## ZnSiN2 (P3m1): reaching a target ionisation energy by varying the thickness of a film with (11-20) faces

The aim is an ionisation energy of 6.380 eV for ZnSiN2 (P3m1), within 0.020 eV, by changing the thickness of a film with (11-20) faces. Each setting was calculated with HSE06@PBE, using GPAW 26.7.0. The crystal structures themselves had been relaxed beforehand with a different method, PBEsol. Keep in mind that we can only run the calculations at 4.6, 6.1, 7.6 and 9.1 Å, so the answer has to be one of those settings.

Starting at 9.1 Å, the value is 6.148 eV. Starting at an extreme setting has a useful consequence here: the value was too low, so every remaining candidate lies on the same side. The next run used 7.6 Å and returned 6.201 eV. Still not there, although the change went the right way. The next setting is 6.1 Å, further on, and it gives 6.387 eV. That is within the tolerance, so the search stops here.